At which thickness of a film with (10-10) faces does the work function of LiC6 (P6/mmm) come to 5.528 eV, within 0.008 eV? We answer this with PBEsol calculations in VASP 6.6.1. Only the settings 3.7, 7.5, 11.2 and 14.9 Å are available for runs.

The first result, at 7.5 Å, is 5.591 eV. Too high. One point gives no direction, so the second run is at 14.9 Å, giving 5.508 eV. The target lies between the results at 7.5 Å and 14.9 Å, so the next run is at 11.2 Å, between them. It gives 5.527 eV. The result meets the target of 5.528 eV within tolerance, and the search is complete.